# Identification of a crystal of prescribed minimum direct gap among crystals that contain zinc

For 12 crystals that contain zinc, the minimum direct gap is computed one by one with MS2 using VASP, until a value of 1.574 eV within 0.070 eV is found. All crystal structures had first been relaxed with PBE before the values were calculated.

Known values of the mean atomic mass are given for all candidates in the following table.

```
candidate            mean atomic mass (u)
ZnHgSiSe4 (I-4)                      87.1
ZnSnO3 (C2/m)                        46.4
MgZnCd2Te4 (Cm)                     103.1
ZnAlInO4 (Imma)                      38.7
Mg5ZnO6 (P2/m)                       23.6
LaZnPO (P4/nmm)                      62.8
Cs2Zn3SeN2 (P6/mmm)                  71.1
ZnHgSiTe4 (I-4)                     114.9
Zn2SeS (P3m1)                        60.4
ZnHgSiS4 (I-4)                       60.3
ZnS (NiAs type)                      48.7
Zn3CdO4 (Cm)                         46.6
```

Earlier results for crystals that contain zinc show that a higher mean atomic mass mostly goes with a smaller minimum direct gap. This is used to guide the choice of candidates.

The search is begun with ZnHgSiTe4, for which 1.303 eV is obtained. The value falls short of the target. Next, MgZnCd2Te4 is chosen for its lower mean atomic mass (103.1 u), and 1.337 eV is obtained. Since the result is too low, a lower mean atomic mass is required. The candidate ZnHgSiSe4 (87.1 u) gives 1.613 eV. This crystal is accordingly taken as the one that was looked for, and no further crystals are examined.